Calculations with MACE-MPA-0 in MACE 0.3.16 were used to find the share of Si replaced by Sn that brings the lattice parameter c of MgSiN2 (P3m1) to 5.335 Å within 0.010 Å. Within this data set, the setting takes the values 0, 25, 50, 75 and 100 % only.

At 0 %, the first calculation yields 5.302 Å. An end setting was used first and its value is too low. Only one side is left to search, and 25 % comes next, with 5.335 Å. This value lies within the tolerance of the target, and the search stops here.